**Which of the crystals with the rock-salt structure has the wanted transverse speed of sound**

The task is to find, among 10 crystals with the rock-salt structure, a crystal with a transverse speed of sound of 6.2 km/s, to within 0.1 km/s. Each candidate is calculated separately with LDA in Quantum ESPRESSO 7.5. We start from values found in earlier calculations. The following table gives the mean nearest-neighbour distance for each candidate.

```
candidate  mean nearest-neighbour distance (Å)
VC                                        2.04
LiBr                                      2.65
ScAs                                      2.68
CuBr                                      2.59
AgBr                                      2.79
MgS                                       2.56
AuBr                                      2.78
SrS                                       2.95
CrN                                       2.00
LiI                                       2.90
```

For crystals with the rock-salt structure, earlier results suggest a pattern. Where the mean nearest-neighbour distance is larger, the transverse speed of sound is mostly lower. We let this guide the search. We begin with SrS. Its transverse speed of sound comes out as 3.1 km/s. The result falls short of the target. So we look for a smaller mean nearest-neighbour distance and take MgS, with 2.56 Å. Its result is 4.6 km/s. From the last two points, a straight line gives a mean nearest-neighbour distance of about 2.14 Å for the target. We pick VC, whose mean nearest-neighbour distance of 2.04 Å is nearest, and obtain 6.2 km/s. The calculation for VC gives 6.2 km/s, which is close enough. This is the answer.